Picking one of the crystals that contain oxygen by its bulk modulus

We have 14 crystals that contain oxygen. We want one with a bulk modulus of 120 GPa, give or take 5 GPa. Each candidate is calculated in turn with SevenNet-0 in SevenNet.

The following table lists the formation energy of the candidates. All values come from earlier calculations.

\begin{tabular}{lrr}
\hline
candidate & structure & formation energy (eV/atom) \\
\hline
CaInAsO & P6\_3mc & -1.410 \\
SrHf2PbO6 & Amm2 & -3.017 \\
Sr2TiNbO6 & P4/mmm & -2.987 \\
YScAlInO6 & R3 & -2.818 \\
LiScO2 & Pnma & -2.975 \\
Cd2SeSO8 & Pm & -1.136 \\
Ag3SbO4 & P-43n & -0.603 \\
LaYSc2O6 & Pmn2\_1 & -3.572 \\
Ba3Ru2O7 & I4/mmm & -1.940 \\
ZnAgPO4 & I-4 & -1.638 \\
TiRuGe2O8 & Imm2 & -1.788 \\
Ba3Sc2HfO9 & P-3m1 & -3.026 \\
Sr4IrRuO8 & C2/m & -2.037 \\
BaSr2Nb3O9 & P4/mmm & -2.796 \\
\hline
\end{tabular}

Earlier results on crystals that contain oxygen help here. Where the formation energy is higher, the bulk modulus is mostly lower. The next candidate is chosen on this basis.

We start with CaInAsO. The result is 43 GPa. We are below the target. We pick a crystal with a lower formation energy. That is YScAlInO6, with -2.818 eV/atom, and it gives 129 GPa. Linear estimate from the last two results: formation energy about -2.671 eV/atom. Closest remaining candidate BaSr2Nb3O9 (-2.796 eV/atom) gives 170 GPa. This goes against the rule of thumb: BaSr2Nb3O9 lies further from the target. The formation energy alone does not decide the outcome. We go on. We are above the target. We pick a crystal with a higher formation energy. That is Ba3Ru2O7, with -1.940 eV/atom, and it gives 98 GPa. Drawing a straight line through the last two results gives about -2.202 eV/atom for the formation energy. Of those left, Sr4IrRuO8 (-2.037 eV/atom) is nearest: 117 GPa. This is the crystal we wanted. No further candidates are needed.